Finding the pressure that gives Au3Pd3Sn2 (Pmm2) a target lattice parameter a

The lattice parameter a of Au3Pd3Sn2 (Pmm2) depends on the pressure, and the task is to find the setting at which it equals 4.5971 Å within 0.0040 Å. All calculations use PBEsol in VASP. The calculations are possible at the settings 0, 4, 8 and 12 GPa and at no others.

The initial run is made at 12 GPa and gives 4.5719 Å. Pressure usually shortens the lattice parameters, as is known from physics. With the current value too low, this fixes the side on which the next setting lies, and 8 GPa was therefore run. Its result was 4.5969 Å. This is close enough to the target to end the search, which took two runs in total.